## Finding the right strain along a shortest lattice vector under uniaxial stress for the film height of Cr3Se4 (single layer)

To find the strain along a shortest lattice vector under uniaxial stress at which Cr3Se4 (single layer) has a film height of 8.894 Å (within 0.005 Å), I did a series of SevenNet-0 runs with SevenNet 0.13.0. Bear in mind that the only settings available for runs are -1, 0, +1 and +2 %.

Starting at -1 %, I obtained 8.995 Å.

The first run used a setting at one end of the range, and its result was too high. That leaves only the settings on one side, so I tried 0 % next, which gave 8.962 Å.

A straight line through the last two runs reaches the target at about +2.1 %. The nearest available setting is +2 %, which gave 8.894 Å.

That falls within the tolerance, so no further runs were needed.